The aim is a density of 5.02 g/cm³, within 0.10 g/cm³, among 15 crystals of space group Fm-3m that contain oxygen. Each candidate gets its own MACE-MPA-0 calculation in MACE.

The mean atomic mass of each candidate is already known and is listed below.

| candidate | mean atomic mass (u) |
|---|---|
| Mg2ZrTiO6 | 28.37 |
| ScMn2SbO6 | 37.26 |
| NaSr2ClO6 | 32.97 |
| Mg2ZrHfO6 | 41.43 |
| Ba2LaIrO6 | 70.18 |
| Sr2MgMoO6 | 39.15 |
| Sr2CuTeO6 | 46.24 |
| LiOsGe2O6 | 43.84 |
| BaCaRu2O6 | 47.55 |
| KZr2AlO6 | 34.45 |
| Ca2TiSnO6 | 34.27 |
| BaTi2PbO6 | 53.63 |
| Sr2TaInO6 | 56.70 |
| Ba2TiPbO6 | 62.57 |
| La2ZrCoO6 | 52.40 |

For crystals of space group Fm-3m that contain oxygen, past results show a higher mean atomic mass usually together with a higher density. Candidates are picked accordingly.

Starting with NaSr2ClO6, the result is 4.50 g/cm³. Below target, so the next pick is ScMn2SbO6, whose mean atomic mass, 37.26 u, is higher. Result: 4.77 g/cm³. The linear estimate from the last two results is a mean atomic mass of about 41.23 u. Of the crystals left, Mg2ZrHfO6, at 41.43 u, is nearest, and it gives 5.02 g/cm³. That matches the target within tolerance, and the search ends with this crystal.